## The estimated Vickers hardness of crystals that contain aluminium: a search for a given value

Of 13 crystals that contain aluminium, the aim was to identify one with an estimated Vickers hardness of 6.82 GPa, to within 0.30 GPa. The estimated Vickers hardness was obtained with PET-OMat-S in UPET, candidate by candidate. Values of the formation energy for all candidates came from earlier calculations and are shown below.

```
candidate            formation energy (eV/atom)
Al2In2SbAs3 (Fmm2)                       −0.274
AlBP2 (R3m)                              −0.231
AlIn4P5 (Imm2)                           −0.306
AlGa2In2As5 (I-4m2)                      −0.307
AlGa5Sb6 (Cm)                            −0.138
Al4Ga3Sb5As2 (R3m)                       −0.174
Al2GaIn2N5 (Imm2)                        −0.612
AlGaIn4Sb6 (Pm)                          −0.111
Al4GaAs5 (Imm2)                          −0.450
AlIn3SbAs3 (R3m)                         −0.202
Al8SbAs2P5 (R3m)                         −0.497
Al5Ga3In2Sb10 (Pm)                       −0.124
Al6AsP5 (C222)                           −0.601
```

For crystals that contain aluminium, a higher formation energy had mostly coincided with a lower estimated Vickers hardness in earlier results, so candidates were selected with this in mind.

For the first candidate, AlIn3SbAs3, the calculation gave an estimated Vickers hardness of 3.64 GPa. The value fell short of the target, and Al4GaAs5, whose formation energy of −0.450 eV/atom was lower, was calculated next. It gave 6.01 GPa. Based on a linear estimate from the last two results, the target corresponded to a formation energy of about −0.535 eV/atom. Next came Al8SbAs2P5, the nearest remaining candidate (−0.497 eV/atom), which gave 6.10 GPa. The result was too low. A candidate with a lower formation energy was therefore chosen, Al6AsP5 at −0.601 eV/atom, and it gave 6.91 GPa. This crystal therefore matched the target of 6.82 GPa, and the search was complete after four runs.